The aim is to find, among 16 crystals of space group Fm-3m that contain oxygen, a crystal with a maximum zone-centre phonon frequency without LO shift of 699 cm⁻¹, to within 9 cm⁻¹. Each candidate is calculated in turn with SevenNet-l3i5 in SevenNet. Earlier calculations supply the following bulk moduli for the candidates.

| candidate | bulk modulus (GPa) |
|---|---|
| Sr2HfPbO6 | 132 |
| Ba2TiNbO6 | 153 |
| Ba2ZrRuO6 | 156 |
| K2NbBiO6 | 126 |
| Sr2CdReO6 | 126 |
| K2TaSbO6 | 177 |
| La2ScGaO6 | 164 |
| BaSrNb2O6 | 169 |
| Ba2RuSnO6 | 149 |
| Ba2ScHfO6 | 137 |
| KLaTi2O6 | 171 |
| TaRuPb2O6 | 177 |
| BaLaRu2O6 | 171 |
| Sc6In2O | 73 |
| CaZrTi2O6 | 180 |
| La2AlFeO6 | 103 |

Among crystals of space group Fm-3m that contain oxygen, a higher bulk modulus has mostly gone with a higher maximum zone-centre phonon frequency without LO shift in earlier results. This guides which candidate I try next.

The search begins with Ba2ZrRuO6, with a maximum zone-centre phonon frequency without LO shift of 739 cm⁻¹. Too high. I pick Ba2RuSnO6, with a lower bulk modulus of 149 GPa, and get 699 cm⁻¹. This crystal meets the target, which ends the search after two runs.